The minimum direct gap across crystals of four elements and the search for a desired value

To identify, among 11 crystals of four elements, a crystal with a minimum direct gap of 4.717 eV to within 0.200 eV, HSE06 calculations in VASP 6.6.1 are carried out for one candidate after another. All structures had been relaxed beforehand at the PBE level.

The candidates, together with their mean atomic mass, already known, are set out below.

| candidate | mean atomic mass (u) |
|---|---|
| Cd3TeSeS (P3m1) | 95.98 |
| Al4InAs2P3 (Cm) | 46.55 |
| Sc3GaIn2N6 (R3) | 43.19 |
| ZrSiN2O (Cc) | 32.66 |
| LuGa2InO6 (Cm) | 52.52 |
| BaCaHf2O6 (P4mm) | 63.04 |
| Na3TaH6O7 (R3) | 21.64 |
| LaNbSi2O8 (I-4m2) | 34.66 |
| ZrSi2PbO8 (Pmmm) | 40.22 |
| La2MgTiO6 (P2_1/c) | 44.60 |
| In6SbAs4P (R3) | 95.11 |

Which candidate to try is decided with reference to crystals of four elements, for which earlier work shows that a higher mean atomic mass is mostly accompanied by a smaller minimum direct gap.

Starting with In6SbAs4P, one obtains a minimum direct gap of 0.304 eV. The value lies below the target, and ZrSi2PbO8, whose mean atomic mass of 40.22 u is lower, is tried next. The result is 1.758 eV. The next candidate, Na3TaH6O7, has a lower mean atomic mass, namely 21.64 u, since the last result was too low. Its value is 6.272 eV. A straight line through the last two results puts the target at a mean atomic mass of about 28.04 u. Of the remaining candidates, ZrSiN2O comes nearest (32.66 u), and it gives 4.640 eV. The target of 4.717 eV is matched to within the tolerance, and the search among the crystals stops here.